We look for the biaxial strain in the (100) plane that brings the minimum direct gap of Ge3Sn3N8 (Pm) to 0.442 eV, allowing a tolerance of 0.005 eV. The calculations use PBE in GPAW 26.7.0. Since calculations could be done at 0, +0.75, +1.5 and +2.25 % only, the question must be answered among these values.

At 0 %, the starting point, the result is 0.537 eV. The first run used a setting at the end of the available range, and its result was too high. Only settings on one side therefore remain, and the next to try is +0.75 %, which gives 0.516 eV.

Still short of the target, we push on to +1.5 %, where the result is 0.483 eV. Fitting a straight line to the last two runs puts the target at about +2.43 %. We take +2.25 %, as close as we can get, and find 0.439 eV. This is within the tolerance, so the search ends here.